For TiSiO4 (F-43m), which pressure gives a mean nearest-neighbour distance of 1.660 Å, within 0.001 Å? We answer this with calculations in the chgnet package, using CHGNet 0.3.0. Only the settings 0, 1.5, 3 and 6 GPa are available for calculation.

The first run, at 1.5 GPa, gives 1.652 Å.

So far the result is too low. Given that pressure usually brings the atoms closer together, the setting on the side indicated is 0 GPa, and it yields 1.660 Å. That is close enough to the target to count, and the search ends here.